Which biaxial strain in the (0001) plane gives the wanted minimum direct gap for MgZnSe2 (P3m1)

Target: a minimum direct gap of 2.54 eV for MgZnSe2 (P3m1), within 0.02 eV. I vary the biaxial strain in the (0001) plane and calculate with HSE06@PBE, using GPAW. Before computing the values, I relaxed the structures with PBEsol. My choice is limited to -1.6, -0.8, 0, +0.8 and +1.6 %.

The first run, at 0 %, gives 2.64 eV.

The result is too high. With only one point I do not know which way to move, so I run +0.8 %: 2.60 eV.

A linear estimate gives about +2.00 %. I take +1.6 %, the nearest setting, and get 2.49 eV.

There is no setting to report. The target sits between the results for the adjacent settings +0.8 % and +1.6 %, and neither is close enough. Of the two, +1.6 % is closer (2.49 eV). On a straight line between them, 2.54 eV corresponds to about +1.24 %.